**Finding the biaxial strain in the (0001) plane at which BaSrTi2O6 (R3m) reaches a target in-plane stress**

Find the biaxial strain in the (0001) plane at which BaSrTi2O6 (R3m) has an in-plane stress of −5.808 GPa, within 0.800 GPa. The runs use PBEsol in the unnamed code. The search is restricted to -2, -1, +1 and +2 %, since no other settings can be run.

Start at −1 %: the result is −3.756 GPa. Because more stretching needs more tensile stress, a result that is too high calls for −2 % next. It gives −7.822 GPa. Result: no setting found. The neighbours −2 % and −1 % bracket −5.808 GPa, both outside the tolerance, and −2 % comes closer, at −7.822 GPa. Interpolating linearly, −5.808 GPa would be reached at about −1.5 %.